Among 10 films that contain silicon, we look for one whose ionisation energy is 7.546 eV, to within 0.200 eV. Each candidate is calculated separately with LDA, using VASP.

The following table gives the mean nearest-neighbour distance for each candidate, as obtained in earlier calculations.

```json
[
  {"candidate": "ZnSiN2(11-20)", "crystal structure": "R3m", "film": "4.5 Å", "mean nearest-neighbour distance (Å)": 1.7313},
  {"candidate": "NaAlSi(100)", "crystal structure": "P4/nmm", "film": "4.1 Å", "mean nearest-neighbour distance (Å)": 2.5665},
  {"candidate": "SiO2(10-10)", "crystal structure": "R32", "film": "4.6 Å", "mean nearest-neighbour distance (Å)": 1.6037},
  {"candidate": "HfSiO4(110)", "crystal structure": "I4_1/amd", "film": "9.2 Å", "mean nearest-neighbour distance (Å)": 1.7084},
  {"candidate": "Mg4SiGe(101)", "crystal structure": "P4/mmm", "film": "7.2 Å", "mean nearest-neighbour distance (Å)": 2.6794},
  {"candidate": "Si5Se2O8(001)", "crystal structure": "–", "film": "9 Å, Se at the surface", "mean nearest-neighbour distance (Å)": 1.6745},
  {"candidate": "Si3F(0001)", "crystal structure": "–", "film": "10 Å, H-capped, F at the surface", "mean nearest-neighbour distance (Å)": 1.9746},
  {"candidate": "MgSiO3(001)", "crystal structure": "Pnma", "film": "4.7 Å", "mean nearest-neighbour distance (Å)": 1.7620},
  {"candidate": "Sc2Si2O7(110)", "crystal structure": "C2/m", "film": "5.0 Å", "mean nearest-neighbour distance (Å)": 1.6975},
  {"candidate": "SnSiO4(010)", "crystal structure": "Cmmm", "film": "12.8 Å", "mean nearest-neighbour distance (Å)": 1.8365}
]
```

Earlier results for films that contain silicon show that those with a larger mean nearest-neighbour distance mostly have a lower ionisation energy. We use this to guide the choice of candidates.

1. The calculation for ZnSiN2(11-20) comes first and gives 5.806 eV.
2. This is too low, so we turn to a crystal with a smaller mean nearest-neighbour distance: SiO2(10-10), whose mean nearest-neighbour distance is 1.6037 Å. It gives 7.412 eV.

Since this falls within the tolerance, this crystal is the answer, found after two runs.